### Target density within a set of crystals that contain silicon

Which of 13 crystals that contain silicon has a density of 6.50 g/cm³, within 0.20 g/cm³? To answer this, candidates are calculated one after another using PET-MAD-S 1.6 in UPET.

The mean atomic mass is already known for every candidate and is listed below.

```
candidate    structure  mean atomic mass (u)
Si11C             Pmm2                 26.75
Si2Ge2SnC         Imm2                 55.36
Si9Ge7            P3m1                 47.57
Si3Ge5Sn2           C2                 68.48
Ti2Si3Ge        C222_1                 42.10
Si6GePb3           R3m                 86.27
HfNi6Si3Ge3      P-6m2                 64.06
MgZnSi2N4           Pc                 25.24
Cs2SiSe4          C2/m                 87.11
Hf3Ti3Si4         Amm2                 79.14
Ga2SiTe           P3m1                 73.78
YPt2Si2         P4/nmm                107.05
LuCu2Si2        I4/mmm                 71.65
```

Earlier results for crystals that contain silicon show that those with a higher mean atomic mass mostly have a higher density, and this guides the choice of candidates.

1. The first candidate is Si9Ge7, whose density comes out at 3.71 g/cm³.
2. Since the result is below the target, Hf3Ti3Si4 is chosen next for its higher mean atomic mass of 79.14 u. Its result is 7.92 g/cm³.
3. Drawing a straight line through the two latest results gives a mean atomic mass of about 68.49 u. Si3Ge5Sn2, with 68.48 u, is the nearest of those remaining and gives 4.74 g/cm³.
4. Linear estimate from the last two results: mean atomic mass about 74.38 u. Closest remaining candidate: Ga2SiTe, at 73.78 u. Result: 4.77 g/cm³.

No crystal meeting the requirement was identified. The results gathered so far, together with the selection rule, indicate a mean atomic mass in the range 73.78 u to 79.14 u. There is no untried candidate in that range. Of the crystals examined, Hf3Ti3Si4 came nearest, at 7.92 g/cm³.